**Adjustment of strain along [100] under uniaxial stress to reach a prescribed volume per atom for Zr4V4ReW3 (C2/m)**

Sought is the strain along [100] under uniaxial stress at which Zr4V4ReW3 (C2/m) has a volume per atom of 17.507 Å³, within 0.008 Å³. Calculations with PET-OMat-S in UPET 0.3.1 are used. Only -2, -1, 0, +1 and +2 % are supported as settings for new runs.

A first run is made at +1 %, giving 17.567 Å³. It is known that stretching a crystal usually gives it more volume. With the current value too high, 0 % was therefore chosen next, and 17.529 Å³ was obtained. From a straight line through the last two results, the target is expected at about -0.6 %. The run at -1 %, the nearest possible, gives 17.488 Å³. The target of 17.507 Å³ is bracketed by the adjacent settings -1 % and 0 %, neither of which is close enough. The best available result is therefore 17.488 Å³, from -1 %. A straight line between the two results reaches 17.507 Å³ at approximately -0.5 %.